Tuning the volume per atom of Fe4Si3Ge (R3) through the biaxial strain in the (0001) plane

The biaxial strain in the (0001) plane is varied until the volume per atom of Fe4Si3Ge (R3) lies within 0.03 Å³ of 11.55 Å³. The volume per atom is obtained with PET-OMat-S in UPET. Only the settings 0, +1, +2 and +3 % are available for calculation.

A first calculation at 0 % gives 11.37 Å³.
The last result was too low. The relevant physical fact is that stretching a crystal usually gives it more volume. Accordingly, +2 % was chosen next. This run gave 11.71 Å³.
A linear estimate gives about +1.1 %. The nearest setting that can be used is +1 %. It gives 11.54 Å³.
The target is met within the tolerance. The search ends with this run.